Which of 11 crystals of space group Imm2 that contain arsenic has a maximum zone-centre phonon frequency without LO shift of 346.29 cm⁻¹, to within 5.00 cm⁻¹? To answer this, candidates are calculated one after another with PBE in CP2K 2026.2. Values of the bulk modulus from earlier calculations are listed below for all candidates.

| candidate | bulk modulus (GPa) |
|---|---|
| Al3SbAs2 | 59.8 |
| Al2GaAsP2 | 75.2 |
| GaIn2AsN2 | 94.7 |
| Al3Sb2As | 54.2 |
| Ta2AsP | 189.5 |
| GaIn2Sb2As | 42.1 |
| Al3AsP2 | 76.8 |
| Al2GaSb2As | 52.2 |
| In3AsP2 | 53.3 |
| In3As2P | 51.6 |
| GaIn2As2P | 55.2 |

Earlier results for crystals of space group Imm2 that contain arsenic show that those with a higher bulk modulus mostly have a higher maximum zone-centre phonon frequency without LO shift. This guides the choice of candidates.

1. GaIn2AsN2 is calculated first. Its maximum zone-centre phonon frequency without LO shift is 533.34 cm⁻¹.
2. As the result exceeds the target, the next candidate should have a lower bulk modulus. GaIn2Sb2As, at 42.1 GPa, is chosen and yields 220.21 cm⁻¹.
3. A straight line through the last two results puts the target at a bulk modulus of about 63.3 GPa. Of the remaining candidates, Al3SbAs2 comes closest, at 59.8 GPa, and gives 344.23 cm⁻¹.

This crystal therefore meets the target of 346.29 cm⁻¹, and the search concludes after three runs.